# Ti3IrSi4 (Pm): finding the strain along [001] under uniaxial stress that gives a chosen mean nearest-neighbour distance

I looked for the strain along [001] under uniaxial stress at which Ti3IrSi4 (Pm) has a mean nearest-neighbour distance of 2.461 Å, allowing 0.001 Å either way, and used LDA in SIESTA for every run. The settings are limited to -3, -2, -1 and 0 %, so any run has to use one of them.

At 0 %, the first run gave 2.456 Å. My first run used a setting at one end of the available range, and its value was already too low. That left only the settings on one side, so I ran -2 % next, which gave 2.465 Å. A linear estimate from the last two runs points to about -1.1 %. I used -1 %, the closest available setting, and it gave 2.461 Å. Since this lies within the tolerance, no further runs were needed. The search took three runs in total.